Here we search for the biaxial strain in the (100) plane that brings the minimum direct gap of SnSiO4 (Pmn2_1) to 4.429 eV, to within 0.020 eV. Each trial is a calculation with GLLB-SC in GPAW 26.7.0. Before these calculations, the crystal structures had already been relaxed with a different method, PBEsol. Only -0.75, 0, +0.75 and +1.5 % are available as settings for the runs, and any answer must be chosen from among them.

We begin with a first run at 0 %, which gives 4.278 eV.

This is too low, but from a single run we cannot yet tell which way to go, so we make a second run at −0.75 %. It gives 4.429 eV.

The result lies within the tolerance, which means the search is finished. Reaching 4.429 eV took two runs.